The strain along [001] under uniaxial stress that gives Li2CdSiS4 (I-4) a chosen minimum direct gap

The task is to find a strain along [001] under uniaxial stress for Li2CdSiS4 (I-4). At that strain along [001] under uniaxial stress, the minimum direct gap should be 3.350 eV, within 0.004 eV. Calculations with PBE in the unnamed code answer this. The settings at which a calculation may be performed are restricted to -3, -2, -1 and 0 %.

The search begins at 0 %. There the value is 3.265 eV. The first value was too low. It came from a setting at the end of the range. Every other setting lies on the same side. We try -1 % and get 3.297 eV. A linear estimate from the last two runs points to about -2.7 %. The run at -3 % is the nearest possible. Its value is 3.352 eV. The value is close enough to the target. No further runs are needed.

All runs are collected in the table below. The order is the order of calculation.

\begin{tabular}{lr}
\hline
strain (\%) & minimum direct gap (eV) \\
\hline
0 & 3.265 \\
-1 & 3.297 \\
-3 & 3.352 \\
\hline
\end{tabular}